We sought the pressure at which the volume per atom of FeCo (CsCl type) reaches 10.429 Å³ within 0.030 Å³, using PBEsol calculations in VASP. Calculations are available only at the following settings: 0, 3, 6 and 12 GPa.

We began at 0 GPa, which yields 10.942 Å³. It is known that pressure lowers the volume per atom. As the value so far was too high, the search moved to 6 GPa, where the result was 10.660 Å³. Drawing a straight line through the two most recent runs gives an estimate of about 10.9 GPa. The nearest setting available is 12 GPa, which yields 10.416 Å³. This lies within the tolerance of the target value, and the search therefore stops here.